Our aim is to tune the thickness of a film with (11-20) faces until the ionisation energy of Li5NCl2 (R-3m) equals 3.0 eV within 0.1 eV, with every step computed using PBEsol in the unnamed plane-wave code. The calculations, however, can only be carried out at 3.6, 5.4, 7.2 and 9 Å, and at no other settings.

A first calculation at 9 Å returns 3.6 eV. An extreme setting was used for the first run, and the value it produced is too high. This leaves settings on one side only, and the natural next step is 5.4 Å. That run gives 3.2 eV. Moving further in the same direction, to 3.6 Å, follows from the last step having come up short. The result there is 3.0 eV. That is within the tolerance around the target of 3.0 eV, which brings the search to an end.